**Setting the change in volume per atom of Pd4SiGe (P-6m2) by means of pressure**

The change in volume per atom of Pd4SiGe (P-6m2) depends on the pressure. The aim is a value of −2.6 %, within 0.1 %. The runs use PET-MAD-S 1.6 in UPET. Calculations are available only at 1.5, 3, 4.5 and 6 GPa.

At 3 GPa, the first run gives −1.8 %. This is above the target. A second point is needed to see the trend. At 4.5 GPa the value is −2.7 %. The result matches the target of −2.6 % within the tolerance. No further run is needed.